This search aims to find the biaxial strain in the (001) plane at which Si3Ge (Pm) attains a mean nearest-neighbour distance of 2.358 Å, to within 0.003 Å, using MACE-MPA-0 calculations in MACE. Only the settings -4.5, -3, -1.5 and 0 % were available for the calculations, and any answer must be drawn from them.

We begin at 0 %, which yields 2.377 Å. The value so far was too high. Because stretching a crystal usually moves its atoms apart, the next run used -3 %, which gave 2.337 Å. Following a linear estimate of about -1.4 % from the last two runs, we take the closest available setting, -1.5 %, which gives 2.357 Å. That is close enough to the target of 2.358 Å, and the search is complete after three runs.